Screening crystals of space group P4/nmm by their volume per atom

Our goal is a volume per atom of 26.6 Å³, within 0.5 Å³, and the candidates are 10 crystals of space group P4/nmm. Each is calculated separately with SevenNet-0 using SevenNet.

The mean atomic mass is already known for every candidate, and the table below lists it.

| candidate | mean atomic mass (u) |
|---|---|
| TiCu | 55.71 |
| YMnSi | 57.31 |
| SrAgOF | 57.62 |
| LaSbTe | 129.42 |
| SrCuOF | 46.54 |
| CaTi2Pb2 | 110.04 |
| Sc4AlGaN6 | 30.05 |
| MoO3 | 35.99 |
| LaRuSi | 89.36 |
| TaWSi4 | 79.52 |

Earlier results for crystals of space group P4/nmm show that those with a higher mean atomic mass mostly have a larger volume per atom as well. This trend guides the choice of which candidate to try next.

For the first candidate, SrAgOF, the volume per atom is found to be 16.2 Å³. The result falls short of the target. We therefore choose CaTi2Pb2, with its higher mean atomic mass of 110.04 u, and the calculation gives 26.5 Å³. Because this result meets the target of 26.6 Å³ within the tolerance, this crystal is the one the search was after.